Aim: find which of 12 crystals of space group R3m has a c-axis lattice thermal conductivity at 300 K of 9.65 W/(m K), within 2.00 W/(m K). The c-axis lattice thermal conductivity at 300 K is calculated with PET-OMat-S in UPET 0.3.1, one candidate at a time.

For each candidate, earlier calculations provide the transverse speed of sound. These values are listed below.

| candidate | transverse speed of sound (km/s) |
|---|---|
| B5SbAs3P | 4.70 |
| Ga3B2P5 | 4.11 |
| Zn5Te4Se | 1.97 |
| AlInCdO4 | 2.70 |
| Al7As6P | 3.45 |
| Cd5Te4Se | 1.57 |
| ScAl2GaN4 | 5.31 |
| AlGaBi2 | 1.81 |
| Cd5TeSeS3 | 1.76 |
| Zn5TeSeS3 | 2.44 |
| GaAlAs2 | 3.03 |
| TiSiC2 | 4.44 |

Earlier results for crystals of space group R3m show a trend. Those with a higher transverse speed of sound mostly have a higher c-axis lattice thermal conductivity at 300 K. This guides the choice of candidates. First candidate: Ga3B2P5. Its c-axis lattice thermal conductivity at 300 K comes out at 20.27 W/(m K). The result is too high. Next is a crystal with a lower transverse speed of sound: Al7As6P, with 3.45 km/s. It gives 38.74 W/(m K). This step went away from the target, although the rule of thumb said otherwise. So the transverse speed of sound does not explain everything. Al7As6P is set aside, and the search continues. Since we are above the target, we move to a lower transverse speed of sound. The candidate is AlGaBi2 (1.81 km/s), and it gives 10.98 W/(m K). This crystal meets the target. The search is complete.